### Effect of pressure on the lattice parameter a of MoSeO4 (Cmmm)

This section determines the pressure at which MoSeO4 (Cmmm) has a lattice parameter a of 4.6542 Å, within 0.0040 Å, using PET-OMat-S in UPET. Runs are restricted to 0, 2.5, 5 and 7.5 GPa, and no intermediate settings can be computed.

At 0 GPa, the first run gives 4.7074 Å. It is known that pressure usually shortens the lattice parameters. As the current value is too high, the next setting is 2.5 GPa, and it gives 4.6797 Å. From a linear estimate through the last two runs, the target lies at about 4.8 GPa. The closest setting, 5 GPa, gives 4.6530 Å. That is close enough to 4.6542 Å, so the search stops after three runs.